Our task is to find, among 13 crystals that contain chromium, a crystal whose elastic constant C11 is 593 GPa, within 20 GPa. We use MACE-MPA-0 in MACE 0.3.16 and calculate one candidate after another. Before we start, it helps to look at the volume per atom of each candidate. These values come from earlier calculations:

| candidate | volume per atom (Å³) |
|---|---|
| Cr4AlAuS8 (F-43m) | 18.475 |
| CrB2 (P6_3/mmc) | 7.838 |
| HfCr3N4 (Pm-3m) | 9.733 |
| TiCr3Si4 (R3) | 13.123 |
| Cr2AlSbSe6 (R3) | 24.225 |
| Cr3WN4 (P-6m2) | 8.851 |
| NbCrN2 (P3m1) | 11.415 |
| ZrCrN2 (P4/mmm) | 10.734 |
| Cr3Fe3Sn2 (P-6m2) | 14.107 |
| Ti3CrW2N6 (P-6) | 10.193 |
| ZrHfCrN3 (I4mm) | 11.115 |
| V3CrMoN5 (P3m1) | 8.918 |
| CrMoC2 (P4/mmm) | 9.433 |

To choose well, we use what earlier results show for crystals that contain chromium, namely that a larger volume per atom mostly comes with a lower elastic constant C11.

1. The first candidate is Ti3CrW2N6, which gives 308 GPa.
2. To bring the value up, we go to a crystal with a smaller volume per atom: Cr3WN4, at 8.851 Å³. This gives 460 GPa.
3. That is too low, so next we try a crystal with a smaller volume per atom: CrB2, whose volume per atom is 7.838 Å³. It gives 597 GPa.

So the answer is CrB2, with a value of 597 GPa. That took three runs in all.